Among 13 crystals that contain magnesium, which one has a minimum direct gap equal to 1.460 eV, to within 0.200 eV? We answer this by calculating the minimum direct gap of candidates in turn, using TPSS in VASP 6.6.1.

Earlier calculations have provided the mean nearest-neighbour distance for every candidate. These are collected in the following table.

| candidate | structure | mean nearest-neighbour distance (Å) |
|---|---|---|
| MgS | P6_3mc | 2.4611 |
| MgSO4 | I-4 | 1.5577 |
| Mg2GeSn2O8 | C2/m | 1.9592 |
| MgAlSe2I | P2/m | 2.6119 |
| MgTiO3 | R3c | 1.9107 |
| Mg2SnO4 | spinel | 2.0218 |
| Mg2Si | antifluorite | 2.7521 |
| MgPb2Se2S | P3m1 | 2.8923 |
| Mg2TeS | P4/mmm | 2.8040 |
| MgZrO3 | cubic perovskite | 2.2195 |
| MgCd2AsP | P3m1 | 2.7203 |
| MgF2 | rutile | 1.9967 |
| MgSnSbP | I2_12_12_1 | 2.6419 |

Earlier results for crystals that contain magnesium show that those with a larger mean nearest-neighbour distance mostly have a smaller minimum direct gap. We use this to guide the choice.

The first candidate is MgS, whose minimum direct gap comes out at 3.622 eV. To bring the value down, we move to MgPb2Se2S, whose mean nearest-neighbour distance of 2.8923 Å is larger. Its result is 0.780 eV. Drawing a straight line through the two most recent results, we expect the target near a mean nearest-neighbour distance of 2.7891 Å. The closest remaining candidate is Mg2TeS, at 2.8040 Å, which yields 1.481 eV. That matches the target of 1.460 eV, so this crystal is the one sought.